This search looks for a crystal among 13 crystals that contain aluminium whose formation energy comes to -0.41 eV/atom, to within 0.09 eV/atom. Each is calculated in turn with MACE-MPA-0 in MACE 0.3.16. Mean nearest-neighbour distance of the candidates, from earlier calculations:

| candidate | mean nearest-neighbour distance (Å) |
|---|---|
| Al4FeHgS8 (F-43m) | 2.40 |
| Al2GaIn3Sb6 (P31m) | 2.73 |
| AlGaIn2Sb4 (P-4m2) | 2.74 |
| Al9CuAgIr (P4mm) | 2.72 |
| ZnAlGaO4 (I-4) | 1.83 |
| ScAlAs2 (I4_1/amd) | 2.60 |
| TaNbAl6 (C2) | 2.67 |
| LuAl2N3 (Immm) | 2.07 |
| AlB3Sb2As2 (Pm) | 2.22 |
| Al2NiPt (P2_1) | 2.48 |
| AlPtW6 (Pm-3) | 2.56 |
| KAlGeO4 (P6_3) | 1.94 |
| Al2B2PN3 (Amm2) | 1.77 |

Earlier results on crystals that contain aluminium show a trend: where mean nearest-neighbour distance is larger, formation energy is mostly higher. Candidates are chosen with this in mind. Run 1, ZnAlGaO4: -2.25 eV/atom. This lies below the target. A crystal with a larger mean nearest-neighbour distance is tried next: ScAlAs2, at 2.60 Å. The result is -0.70 eV/atom. The last two points, joined by a straight line, reach the target at mean nearest-neighbour distance ≈ 2.74 Å. Next AlGaIn2Sb4 (2.74 Å): -0.13 eV/atom. A straight line through the last two results puts the target at a mean nearest-neighbour distance of about 2.67 Å. Closest remaining: TaNbAl6 (2.67 Å), giving -0.39 eV/atom. This crystal meets the target within tolerance. The search stops here.